# Searching crystals that contain tellurium for a given maximum zone-centre phonon frequency without LO shift

Among 13 crystals that contain tellurium, we look for one with a maximum zone-centre phonon frequency without LO shift within 10.0 cm⁻¹ of 100.2 cm⁻¹. Calculations with rev-vdW-DF2 in VASP are run for one candidate at a time. For each candidate the volume per atom is already known from earlier calculations:

| candidate | structure | volume per atom (Å³) |
|---|---|---|
| Ge2TeSe | Pmc2_1 | 26.1 |
| MoTeSe | P-6m2 | 22.8 |
| In2TeSe | P3m1 | 32.9 |
| Ge3SnTeSe3 | Pm | 25.7 |
| ReTe2 | Pa-3 | 23.3 |
| BTe | P-3m1 | 21.0 |
| BiSbTe3 | R3m | 33.7 |
| GeTe | R3m | 27.6 |
| ReTeS | P6_3mc | 20.7 |
| BaTe | rock salt | 42.8 |
| ReTe2 | P6_3/mmc | 26.1 |
| WMo3Te6Se2 | P-6m2 | 24.1 |
| GaIn3Te2Se2 | P3m1 | 31.8 |

The choice is guided by earlier results for crystals that contain tellurium, in which a larger volume per atom mostly comes with a lower maximum zone-centre phonon frequency without LO shift.

We begin with ReTeS. Its maximum zone-centre phonon frequency without LO shift comes out as 370.3 cm⁻¹. This is too high, so the next candidate should have a larger volume per atom: GeTe, with 27.6 Å³. It gives 129.5 cm⁻¹. Too high. A larger volume per atom should help, so the next candidate is GaIn3Te2Se2, with a volume per atom of 31.8 Å³. It gives 233.5 cm⁻¹. This runs against the rule of thumb: GaIn3Te2Se2 takes us further from the target. Other factors besides the volume per atom play a part, so the search goes on. To bring the value down, we pick a crystal whose volume per atom is larger: BiSbTe3, at 33.7 Å³. The result is 154.0 cm⁻¹. To bring the value down, we pick a crystal whose volume per atom is larger: BaTe, at 42.8 Å³. The result is 96.0 cm⁻¹. The search is therefore complete after five runs, and this crystal is the answer.